Among 12 crystals that contain oxygen, a maximum zone-centre phonon frequency without LO shift of 568.25 cm⁻¹, within 10.00 cm⁻¹, is sought. Each candidate is calculated in turn with MACE-MPA-0+D3(BJ) in MACE.

For each candidate, the bulk modulus from earlier calculations is:

```
candidate            bulk modulus (GPa)
CdAgPO4 (Cmcm)                    105.4
La2SnPbO6 (R-3)                    83.4
Ba6Na2BiAsO12 (R-3)                76.9
Ba3Sn2O7 (I4/mmm)                 117.9
MgZnCdO3 (P3m1)                   110.9
SiGe2PbO8 (Cmmm)                  201.3
BaCaTi2O6 (P4mm)                  125.8
LuScAl2O6 (R3)                    158.8
Mg2ZnCdO4 (P3m1)                  115.3
MgGaInO4 (Imma)                   153.3
YGaO3 (P3m1)                       96.6
Lu3NbO7 (Pnma)                    147.7
```

Within crystals that contain oxygen, earlier results show bulk modulus and maximum zone-centre phonon frequency without LO shift mostly rising together, a higher bulk modulus with a higher maximum zone-centre phonon frequency without LO shift. This guides the search.

Starting with MgGaInO4 gives a maximum zone-centre phonon frequency without LO shift of 627.95 cm⁻¹.

Too high. Next is a crystal with a lower bulk modulus: Lu3NbO7, at 147.7 GPa. It gives 893.62 cm⁻¹.

The result for Lu3NbO7 moved away from the target, against the rule of thumb, so bulk modulus is not all that counts. Since the result is too high, we move to Ba6Na2BiAsO12, whose bulk modulus of 76.9 GPa is lower. Its result is 572.48 cm⁻¹.

That is close enough to the target, and this crystal is the one looked for.